The goal is a density of 11.023 g/cm³ for ZrHfN2 (P-6m2), within 0.020 g/cm³. We change the biaxial strain in the (0001) plane and calculate the density with PET-OMAD-S, using UPET 0.3.1. Only the settings -3, -2, -1 and 0 % can be used for the runs.

The search starts at 0 %, with a result of 10.717 g/cm³. With −2 % we get 11.018 g/cm³. We chose this setting because the last value was too low and stretching a crystal usually lowers its density. We are close enough to 11.023 g/cm³ now, so we stop. In total we made two runs.